The target is a work function of 3.933 eV for RuWN2 (P3m1), within 0.030 eV. The setting to vary is thickness of a film with (11-20) faces. Each run uses PBE in CP2K 2026.2. The geometries were not relaxed in this step. They had been relaxed with LDA before. The settings at which a calculation may be performed are restricted to 4.2, 5.6, 7.1 and 8.5 Å.

At 5.6 Å, the first run yields 4.254 eV.

The value is too high. With one run, the direction is open. A second run at 7.1 Å yields 4.548 eV.

The result got worse. The search turns around to 4.2 Å. The value there is 3.933 eV.

The value is close enough to the target. No further runs are needed.